The aim is the biaxial strain in the (100) plane giving Ti2Nb2VN5 (I4mm) an in-plane stress of -5.4 GPa, within 1.0 GPa, found by PBEsol calculations in VASP. Results are available solely for -2, -1, +1 and +2 %.

Run one, at -2 %, gives -11.1 GPa.

The value so far is too low. Since more stretching needs more tensile stress, the next run uses -1 %, which gives -5.5 GPa.

This meets the target within the tolerance and concludes the search.